Which of 9 films that contain gallium has an ionisation energy of 5.228 eV, within 0.030 eV? To find out, the ionisation energy was calculated for one candidate after another with PBE in the unnamed plane-wave code. The table below lists the mean nearest-neighbour distance of each candidate, taken from earlier calculations.

| candidate | crystal structure | film | mean nearest-neighbour distance (Å) |
|---|---|---|---|
| GaInAs2(11-20) | P3m1 | 4.2 Å | 2.4806 |
| Ga6Sb2AsP3(100) | C2 | 12.3 Å | 2.4395 |
| GaInAsP(010) | Cm | 8.2 Å | 2.4468 |
| Ga3InN4(010) | Cm | 5.0 Å | 1.9265 |
| Ga2AsN(11-20) | R3m | 7.3 Å | 2.0642 |
| Ca4LiGaAs4(010) | Cm | 6.4 Å | 2.6579 |
| Al2Ga2AsN3(010) | Cm | 6.8 Å | 1.9340 |
| GaInAsN(11-20) | R3m | 5.6 Å | 2.1747 |
| Al3Ga3Sb2As4(010) | Cm | 12.5 Å | 2.5125 |

In earlier results for films that contain gallium, the mean nearest-neighbour distance and the ionisation energy mostly move in opposite directions, with a larger mean nearest-neighbour distance going with a lower ionisation energy, and this guided the choice.

I began with Ga2AsN(11-20), which gives 4.912 eV.

The value is below the target, so the next candidate has a smaller mean nearest-neighbour distance. This is Ga3InN4(010) (1.9265 Å), which gives 5.405 eV.

The last two results give a linear estimate of about 1.9759 Å for the mean nearest-neighbour distance. Among those left, Al2Ga2AsN3(010) comes nearest at 1.9340 Å, and its result is 5.154 eV.

The closest result obtained was 5.154 eV, for Al2Ga2AsN3(010). According to the trend in the results and the guiding rule, a mean nearest-neighbour distance between 1.9265 Å and 1.9340 Å would be needed, but no candidate left to try had a value in that range, and so the search was brought to an end at this point.